This entry documents a search among 14 crystals that contain cobalt for a mean nearest-neighbour distance of 2.6245 Å (tolerance 0.0100 Å), evaluating candidates individually with PBEsol in GPAW.

The mean atomic mass of each candidate is already known and is listed below.

```
candidate	structure	mean atomic mass (u)
MnCoNiPd	Pmm2	69.75
Co2Ag5Pd2Sn3	P3m1	102.18
Fe3Co2Ni3	P-4m2	57.69
TiTaAl3Co	Amm2	61.45
CoPtW2	Pmm2	155.42
NbCoSn	half-Heusler	90.18
Ti6NbCo16Mo	I-42m	59.12
Co3PtSiGe3	Pm	77.23
CoNi2W	F-43m	90.04
Ba2CoMoO6	Fm-3m	52.55
SrZrCo4Ge4	C2/m	70.51
MnCoSb	half-Heusler	78.54
Al4Co3	Cm	40.68
CoSi2	P6/mmm	38.37
```

Among crystals that contain cobalt, a higher mean atomic mass has mostly gone with a larger mean nearest-neighbour distance in earlier results, and the search uses this as a guide.

The search starts with Ba2CoMoO6, which gives 2.1266 Å. Since the result is below target, CoPtW2 is chosen for its higher mean atomic mass of 155.42 u. It gives 2.6716 Å. The value is above the target. Next comes a crystal with a lower mean atomic mass: Co2Ag5Pd2Sn3, at 102.18 u. Its result is 2.6236 Å. The search therefore ends with this crystal, having required three runs in total.